We want to find the biaxial strain in the (11-20) plane at which Al3Pd2 (P-3m1) has a volume per atom of 16.079 Å³, give or take 0.060 Å³. To find it, we run PBEsol calculations in VASP. The available settings are limited to -3, -1.5, 0, +1.5 and +3 %.

We start at 0 % and get 15.780 Å³. Our current value is too low, and stretching a crystal usually gives it more volume. The search therefore moves to +1.5 %, which gives 16.055 Å³. That is within the tolerance, so the search ends here.